### Choice of a crystal among films with (11-20) faces by surface energy

The task is to find, among 13 films with (11-20) faces, one with a surface energy of 1.111 J/m² within 0.070 J/m². Candidates are calculated one by one with SevenNet-l3i5 in SevenNet. The mean nearest-neighbour distance of each candidate is known from earlier calculations and is listed below.

```
candidate          crystal structure    film  mean nearest-neighbour distance (Å)
ZrB2(11-20)                   P6/mmm   9.4 Å                                2.020
Rb2SnF6(11-20)                 P-3m1   9.3 Å                                2.191
CuCl(11-20)                 wurtzite   7.4 Å                                2.248
Al5As3P2(11-20)                  R3m   8.0 Å                                2.404
MgHgTeSe(11-20)                  R3m   6.7 Å                                2.657
MgIn2N2(11-20)                  R-3m   5.0 Å                                2.122
TiSiC2(11-20)                    R3m   4.8 Å                                1.880
CdHgTeSe(11-20)                 P3m1   9.1 Å                                2.691
AlGa2Sb2As(11-20)               P3m1   4.2 Å                                2.543
ZnSiAsP(11-20)                   R3m   9.7 Å                                2.341
LiTaO3(11-20)                    R3c  10.3 Å                                1.912
CoRuSi2Sb2(11-20)                R3m   4.2 Å                                2.356
MgAl2(11-20)                   P-3m1   7.4 Å                                2.812
```

Among films with (11-20) faces, a larger mean nearest-neighbour distance has mostly gone with a lower surface energy in earlier results, and the search uses this as a guide.

The calculation for CoRuSi2Sb2(11-20) comes first and yields 0.742 J/m². To raise the result, a crystal with a smaller mean nearest-neighbour distance is taken: Rb2SnF6(11-20) (2.191 Å). Its result is 0.294 J/m². The result for Rb2SnF6(11-20) moved away from the target, against the rule of thumb, so the mean nearest-neighbour distance is not all that counts. To raise the result, a crystal with a smaller mean nearest-neighbour distance is taken: TiSiC2(11-20) (1.880 Å). Its result is 1.808 J/m². By a linear estimate, the target lies at a mean nearest-neighbour distance of about 2.023 Å. The next candidate is ZrB2(11-20), nearest at 2.020 Å, with a result of 2.424 J/m². The rule of thumb fails for ZrB2(11-20), whose result moved away from the target. The mean nearest-neighbour distance does not settle the matter alone. Since the value lies above the target, MgIn2N2(11-20) is chosen next for its larger mean nearest-neighbour distance of 2.122 Å. It yields 1.046 J/m². Its result meets the target of 1.111 J/m² within the tolerance, and the search among the crystals ends.